Searching among crystals that contain lithium for a target effective electron mass

We search among 9 crystals that contain lithium for a crystal with an effective electron mass of 0.643 mₑ, within 0.005 mₑ. We calculate the effective electron mass for one candidate at a time with PBE in Elk 10.4.9. We relax all crystal structures with PBEsol before these calculations.

The following table collects the band gap of each candidate as obtained in earlier calculations.

| candidate | band gap (eV) |
|---|---|
| Li2Se (antifluorite) | 2.954 |
| Li3P (P6_3/mmc) | 0.678 |
| Li2Te (antifluorite) | 2.466 |
| SrLi2PbH6 (P4/mmm) | 0.316 |
| Li3Bi (Fm-3m) | 0.378 |
| Li3As (Fm-3m) | 1.193 |
| Li3Sb (Fm-3m) | 0.722 |
| Li2S (antifluorite) | 3.373 |
| Na3LiH4 (Pm-3m) | 3.586 |

Earlier results for crystals that contain lithium show that those with a larger band gap mostly have a larger effective electron mass, and this guides the choice of candidates.

For Li2S, the first candidate, the calculation gives 0.400 mₑ. A larger band gap should raise the result, so we calculate Na3LiH4, with 3.586 eV, and find 0.643 mₑ. This crystal is therefore the one we look for, and the search ends.